## Determination of the pressure required for a target change in volume per atom in Re (hcp)

Calculations at the EAM level with LAMMPS 22 Jul 2025 were used to find the pressure for which the change in volume per atom of Re (hcp) equals −1.85 % to within 0.09 %. The available settings are restricted to 2.5, 5, 7.5 and 10 GPa.

At 2.5 GPa, a value of −0.65 % was obtained. The first run sat at the edge of the available settings and exceeded the target. The search therefore moved inward to 5 GPa, where the result was −1.28 %.

A linear estimate from the previous two runs suggests 7.3 GPa. Accordingly, 7.5 GPa was chosen as the nearest available setting, yielding −1.89 %. Agreement within the tolerance was thereby reached after three runs, and the search was ended.

The following table collects every run described in this section, in the sequence in which it was carried out.

| pressure (GPa) | change in volume (%) |
|---|---|
| 2.5 | −0.65 |
| 5 | −1.28 |
| 7.5 | −1.89 |